## Screening crystals of three elements for a prescribed minimum direct gap

To identify which of 10 crystals of three elements has a minimum direct gap of 0.759 eV within 0.060 eV, we compute the minimum direct gap of individual candidates sequentially with rev-vdW-DF2 in VASP 6.6.1. Previously calculated values of the formation energy are available for all candidates and are reported in the table that follows.

```
candidate        formation energy (eV/atom)
Al2TeSe (R3m)                         -0.53
Bi2Te2S (Cm)                          -0.22
Zn2PbTe3 (P3m1)                       -0.29
GaInSe2 (P-3m1)                       -0.50
BePbF4 (Pnma)                         -2.90
Pb2TeSe (C2/m)                        -0.43
Mo4Te7Se (Pm)                         -0.30
GeSnS4 (P-3m1)                        -0.40
Ge3SnI8 (P-6m2)                       -0.56
SnPS3 (C2/m)                          -0.41
```

Within crystals of three elements, a higher formation energy has mostly been found together with a smaller minimum direct gap in previous results, and this observation informs which candidate is examined next.

The initial candidate, GeSnS4, returns a minimum direct gap of 1.022 eV. With the result too high, Bi2Te2S is selected for its higher formation energy (-0.22 eV/atom). Its calculated value is 0.464 eV. Drawing a straight line through the last two points, the target corresponds to a formation energy near -0.32 eV/atom. Of those left, Mo4Te7Se is closest at -0.30 eV/atom, and its result is 0.798 eV. This identifies the crystal sought, and no further candidates need to be examined.